We want to find the share of Al replaced by Sn at which AlP (wurtzite) has a maximum gap near the Fermi level of 1.12 eV, give or take 0.07 eV. To find it, we run PBE calculations in CP2K 2026.2. The available settings are limited to 0, 5.56, 12.5 and 25 %.

Starting at 0 %, the result is 2.10 eV. The first run already used a setting at one end of the range, and its result came out too high. That leaves only the settings on one side, so the next run uses 5.56 %, which gives 1.48 eV.

The last step went the right way but not far enough, so we go on to 12.5 %. It gives 1.10 eV. This lies within the tolerance around the target of 1.12 eV, and the search stops after three runs.